Which of 10 crystals that contain palladium has a Fermi velocity of 9.86 ×10⁵ m/s, within 0.06 ×10⁵ m/s? We calculate the Fermi velocity candidate by candidate with PBE in GPAW 26.7.0. The following table gives the volume per atom of the candidates, as obtained in earlier calculations.

\begin{tabular}{lr}
\hline
candidate & volume per atom (Å³) \\
\hline
Co2NiPd (Pmm2) & 12.191 \\
Pd3Pt (Cu3Au type) & 15.346 \\
PdPt (R-3m) & 15.393 \\
Ni2Pd (CdI2 type) & 12.609 \\
NiPd (R-3m) & 13.348 \\
Fe2PdRu (P4/mmm) & 13.216 \\
Mg3Pd (Cu3Au type) & 18.543 \\
CoPdRu2 (P4/mmm) & 13.379 \\
FePdPt (Imm2) & 14.552 \\
TiPd (R-3m) & 15.915 \\
\hline
\end{tabular}

Earlier results for crystals that contain palladium show that those with a larger volume per atom mostly have a higher Fermi velocity. This guides the choice of the next candidate. The search opens with Pd3Pt. Its Fermi velocity is 2.63 ×10⁵ m/s. This is too low, so we take a crystal with a larger volume per atom next: TiPd, whose volume per atom is 15.915 Å³. It gives 3.04 ×10⁵ m/s. Since the result is too low, we go to a larger volume per atom: Mg3Pd, at 18.543 Å³, gives 9.88 ×10⁵ m/s. That is within the tolerance, so the search has found its crystal.